# Matching a desired longitudinal speed of sound across crystals of four elements

Which of 12 crystals of four elements has a longitudinal speed of sound of 5.57 km/s, within 0.20 km/s? The longitudinal speed of sound is determined for one candidate at a time with the unnamed code using PBEsol.

The table below gives the mean atomic mass of each candidate, which is known beforehand.

| candidate | structure | mean atomic mass (u) |
|---|---|---|
| TaRuCN | P3m1 | 77.0 |
| AlRuWC | P-6m2 | 81.0 |
| K2NbRuO6 | Fm-3m | 36.8 |
| Mg2SiGeO6 | C2/m | 24.5 |
| Lu3Si5N9O | Pbcm | 44.9 |
| Bi8TeSe3O8 | C2/m | 108.2 |
| Ba2Ag2BiAs | P-3m1 | 129.1 |
| Ta4Se3SN4 | I4mm | 87.4 |
| Ta2NbVN4 | Pmm2 | 70.2 |
| Cu2GeSe2S | Cmc2_1 | 65.0 |
| Ag5S4NCl2 | Amm2 | 62.7 |
| ZrHf2CN2 | P3m1 | 81.4 |

Earlier results for crystals of four elements point to a common trend: where the mean atomic mass is higher, the longitudinal speed of sound is mostly lower. This relation guided the choice of candidates.

The search starts with ZrHf2CN2, for which the calculation gives 6.65 km/s. As the result exceeds the target, the search turns to a crystal with a higher mean atomic mass, namely Bi8TeSe3O8 (108.2 u), and obtains 3.72 km/s. On a linear estimate from the two latest results, the target corresponds to a mean atomic mass of roughly 91.3 u, so Ta4Se3SN4 (87.4 u), the closest of those left, is calculated next and yields 5.17 km/s. After three runs, the search ends without a match. Both the accumulated results and the selection rule point to a mean atomic mass between 81.4 u and 87.4 u for the sought crystal, but no remaining candidate lies in this range, and the nearest result, 5.17 km/s, belongs to Ta4Se3SN4.